Finding the biaxial strain in the (001) plane that gives CdO (rock salt) the wanted density

Here's the question: at which biaxial strain in the (001) plane does the density of CdO (rock salt) reach 8.303 g/cm³, to within 0.010 g/cm³? We answer it with HSE06 calculations in the unnamed plane-wave code. Here the choice is fixed in advance: a run is possible at -1.6, -0.8, 0, +0.8 and +1.6 % and at no other setting.

We start at +1.6 % and get 8.062 g/cm³. We are too low at this point. The physics helps here: stretching a crystal usually lowers its density. So we move to 0 %, and that gives 8.185 g/cm³. Put a straight line through the last two results and it crosses the target around -1.53 %. The closest setting on offer is -1.6 %, which gives 8.302 g/cm³. So we are within the tolerance of the target and can stop here.